## Finding a wanted longitudinal speed of sound among crystals of space group Pm that contain germanium

I used MACE-MPA-0 in MACE to find which of 11 crystals of space group Pm that contain germanium reaches a longitudinal speed of sound of 4.50 km/s. The tolerance was 0.09 km/s, and each run covered one candidate. Each candidate's mean nearest-neighbour distance is known from earlier calculations, as follows:

```
candidate    mean nearest-neighbour distance (Å)
CoNi3Si2Ge2                               2.3154
CoNi3Si3Ge                                2.2945
CoNi2RuGe4                                2.3902
Co3PdSi3Ge                                2.3053
CdGeH2O4                                  1.4150
CoNi2AgGe4                                2.3914
TiNi2PdGe4                                2.4497
Si4GePbN8                                 1.7848
Ni3IrSi2Ge2                               2.3422
Si4Ge3Pb4C5                               2.1122
SiGeSn2                                   2.5471
```

For crystals of space group Pm that contain germanium, earlier results link the two properties in opposite directions. Those with a larger mean nearest-neighbour distance mostly have a lower longitudinal speed of sound. I picked candidates on that basis.

The search began with Si4GePbN8. That gives 6.82 km/s. The value is too high. Next came SiGeSn2, with a larger mean nearest-neighbour distance of 2.5471 Å. That gives 3.97 km/s. Joining the last two results with a straight line, the target falls at a mean nearest-neighbour distance of about 2.4053 Å. Of the remaining crystals, CoNi2AgGe4 is closest, at 2.3914 Å. It gives 4.42 km/s. This is the one. The search among the crystals stops here.